# Searching crystals of space group P4mm for a crystal with a wanted maximum zone-centre phonon frequency without LO shift

We search 10 crystals of space group P4mm for one with a maximum zone-centre phonon frequency without LO shift of 691.9 cm⁻¹ (to within 20.0 cm⁻¹), calculating candidates one by one with PBE in Quantum ESPRESSO. Earlier calculations give the mean nearest-neighbour distance of each candidate, listed below.

\begin{tabular}{lr}
\hline
candidate & mean nearest-neighbour distance (Å) \\
\hline
TiGeO3 & 1.916 \\
BaTiO3 & 2.090 \\
CsRbClF & 2.943 \\
Li2Be2CS & 2.082 \\
PbTiO3 & 1.990 \\
Ti2SnPbO6 & 1.974 \\
CsNbO3 & 2.130 \\
Ba2TiPbO6 & 2.158 \\
TiPbSO2 & 2.156 \\
Li2Be2SiS & 2.374 \\
\hline
\end{tabular}

We are guided by a trend from earlier results for crystals of space group P4mm: a larger mean nearest-neighbour distance mostly comes with a lower maximum zone-centre phonon frequency without LO shift. CsRbClF comes first, and its maximum zone-centre phonon frequency without LO shift is 173.0 cm⁻¹. The result is below the target. Next is Ba2TiPbO6, with a smaller mean nearest-neighbour distance of 2.158 Å, giving 683.0 cm⁻¹. This is the crystal we were after, which completes the search.